Which of these 12 crystals of the CsCl type has a linear thermal expansion coefficient at 300 K of 19.21 ×10⁻⁶/K, within 0.50 ×10⁻⁶/K? Each candidate is calculated in turn, with PBEsol in VASP. From earlier calculations, the bulk modulus is known for every candidate. It is listed below.

| candidate | bulk modulus (GPa) |
|---|---|
| ZnRh | 200.26 |
| AlNi | 172.85 |
| BaCd | 24.33 |
| MgAu | 93.32 |
| LuZn | 75.19 |
| LuHg | 81.80 |
| TiOs | 270.37 |
| VCr | 241.04 |
| YIr | 144.35 |
| TaW | 265.39 |
| LuCd | 69.80 |
| InRh | 175.11 |

Earlier results for crystals of the CsCl type show a trend. Those with a higher bulk modulus mostly have a smaller linear thermal expansion coefficient at 300 K. This guides the choice.

1. AlNi is calculated first. It gives 11.80 ×10⁻⁶/K.
2. Too low. Next comes a crystal with a lower bulk modulus, BaCd (24.33 GPa). Result: 19.29 ×10⁻⁶/K.

This crystal matches the target 19.21 ×10⁻⁶/K. The search stops after two runs.